What strain along [001] under uniaxial stress gives Co3NiIr2 (C2/m) the volume per atom we want?

The question here is which strain along [001] under uniaxial stress brings the volume per atom of Co3NiIr2 (C2/m) to 11.729 Å³, within 0.010 Å³. We answer it with PBEsol calculations in VASP 6.6.1. The choice is limited to the settings that can actually be calculated, namely -1.2, 0, +1.2 and +2.4 %.

We start at 0 % and get 11.800 Å³. The value so far is too high. Since stretching a crystal usually gives it more volume, the next setting to try is -1.2 %, which gives 11.731 Å³. That is close enough, and the search ends.